Finding the biaxial strain in the (001) plane that gives FeGeO3 (C2/c) a chosen volume per atom

What biaxial strain in the (001) plane brings the volume per atom of FeGeO3 (C2/c) to 12.5 Å³? We accept anything within 0.1 Å³ and find it with PBE calculations in the unnamed plane-wave code. The settings we can run are -1.5, 0, +1.5 and +3 %, and those are the only ones available to us.

First we try 0 %. The result is 12.2 Å³. The value so far is too low. We know that stretching a crystal usually gives it more volume, so the next setting should be on the side this points to. That is +1.5 %, and it gives 12.5 Å³. That is within the tolerance, and the search stops after two runs.